The target was a longitudinal speed of sound of 4.91 km/s, within 0.08 km/s, among 8 crystals that contain arsenic. Each candidate was calculated separately with PET-MAD-S 1.6+D3(BJ) in UPET.

The following table gives the volume per atom of the candidates, as found in earlier calculations.

```
candidate      structure  volume per atom (Å³)
Ga3In2SbAs4        I-4m2                25.725
GaAlAs2             P3m1                22.544
Al5As3P2           I-4m2                21.616
Al3Ga3Sb3AsP2       P31m                24.556
Al3As2P             P3m1                21.780
Al4AsP3            P-43m                20.792
AlGaIn4As6            Cm                26.032
Al4GaAs5            Imm2                22.559
```

Since earlier results for crystals that contain arsenic had mostly paired a larger volume per atom with a lower longitudinal speed of sound, this relation was used to pick the next candidate.

Calculation began with Al5As3P2, whose longitudinal speed of sound came out at 6.38 km/s. Since the value was above the target, the search moved to a larger volume per atom with Ga3In2SbAs4, at 25.725 Å³, which gave 4.23 km/s. From the last two results, a straight line gave a volume per atom of roughly 24.425 Å³ for the target. Al3Ga3Sb3AsP2, with 24.556 Å³, was nearest among those left and gave 5.02 km/s. The search ended without a match. From the results so far and the rule that guided the search, the wanted crystal was expected to have a volume per atom between 24.556 Å³ and 25.725 Å³, but none of the untried candidates fell in that range. The closest result was that of Al3Ga3Sb3AsP2, at 5.02 km/s.